### Screening crystals of space group P4/mmm for a target density

Using the unnamed code with r2SCAN+SOC, we screen 13 crystals of space group P4/mmm one by one for a density of 18.923 g/cm³ within 0.600 g/cm³.

Already known for all candidates is the mean atomic mass, shown below.

| candidate | mean atomic mass (u) |
|---|---|
| TiAl2Ru3 | 68 |
| CuPt3 | 162 |
| TiTaAl5Mo | 57 |
| TiNb2Ru3 | 89 |
| SnSF2 | 47 |
| TaAl6W | 66 |
| YInF6 | 40 |
| La2CdCu | 113 |
| RuPb2 | 172 |
| HgGeTeS | 108 |
| AgPt5 | 181 |
| GaAlN2 | 31 |
| Ta5Mo3 | 149 |

Guided by earlier results, in which crystals of space group P4/mmm with a higher mean atomic mass mostly show a higher density, the search proceeds accordingly.

1. The calculation begins with TiAl2Ru3 and yields 8.203 g/cm³.
2. Too low. A higher mean atomic mass is needed, so AgPt5 (mean atomic mass 181 u) is calculated, giving 19.244 g/cm³.

This crystal meets the target of 18.923 g/cm³, ending the search after two runs.